The pressure is sought at which the bulk modulus of Ta2C (CdI2 type) comes to 259.6 GPa, within 2.0 GPa. The bulk modulus is calculated with PET-OMAD-S in UPET. Runs can be made only at 0, 3, 6 and 9 GPa.

Run 1 (3 GPa): 245.5 GPa.

The value is too low. One run does not give the direction, so a second run follows at 9 GPa: 273.6 GPa.

The linear estimate is about 6.0 GPa, and the nearest setting available is 6 GPa. It gives 259.4 GPa.

This is close enough to the target, and the search ends here after three runs.